The band gap of AlGaIn2O6 (R3) is to be brought to 2.17 eV, within 0.02 eV, by adjusting the biaxial strain in the (0001) plane. Each run is a PBEsol calculation in SIESTA. Runs can be performed only at -4.5, -3, -1.5 and 0 %.

At 0 %, the starting point, the result is 1.84 eV. The search began at the end of the range. That first value was too low. So the remaining settings all lie on one side. Next comes -3 %, which gives 2.13 eV. Since the last step helped but fell short, the setting is taken further, to -4.5 %, where the result is 2.18 eV. This falls within the tolerance of the target, so the search ends. Interpolated between the calculated points, a value of exactly 2.17 eV lies at about -4.20 %.